The task: find the biaxial strain in the (001) plane that gives AlGa2SbAs2 (Cm) a band gap of 0.61 eV, within 0.01 eV. We calculate with PBEsol in GPAW. Our data set gives results at -2, -1, 0, +1 and +2 % only.

The first run, at +2 %, gives 0.40 eV. With the first run placed at the extreme end of the range and its result too low, the search could only move in one direction. 0 % was therefore tried next, giving 0.55 eV.

The linear estimate from the last two runs is about -0.8 %. The nearest setting we can use is -1 %. The result is 0.58 eV. We draw a straight line through the last two results. It hits the target near -2.0 %. We run at -2 %, the closest setting, and get 0.60 eV. This is close enough. We end the search here.